Calculations with PBEsol in the unnamed plane-wave code are run on 10 crystals that contain silicon, one after the other, until one has a mean nearest-neighbour distance of 2.31 Å within 0.02 Å.

We already have the mean atomic mass for every candidate, as follows.

```
candidate   structure  mean atomic mass (u)
CoRuSiGe         P2_1                  65.2
VCo2WSi2       Pmc2_1                  68.1
Be2SiSnP4         I-4                  36.1
LaNi2Si2       I4/mmm                  62.5
VMo4Si2Ge      I4/mcm                  70.4
Rb2SiI5Br        I4mm                 101.5
SrZrSi2          Amm2                  58.8
ZnAg2SiSe4        I-4                  78.1
Si3SnO8           R3m                  27.6
Co3RuSi8        Pm-3m                  41.9
```

The choice is guided by earlier results for crystals that contain silicon. In these, the mean nearest-neighbour distance is mostly larger where the mean atomic mass is higher.

A first calculation on VMo4Si2Ge gives 2.51 Å. To bring the value down, a crystal with a lower mean atomic mass is chosen. This is SrZrSi2 (58.8 u), which gives 2.66 Å. Contrary to the rule of thumb, the result for SrZrSi2 moved away from the target. The mean atomic mass is not the only factor here. We go on. To bring the value down, a crystal with a lower mean atomic mass is chosen. This is Be2SiSnP4 (36.1 u), which gives 2.21 Å. A straight line through the last two results puts the target at a mean atomic mass of about 41.1 u. Of those left, Co3RuSi8 is nearest, with 41.9 u. It gives 2.32 Å. This crystal matches the target. No further candidates are needed.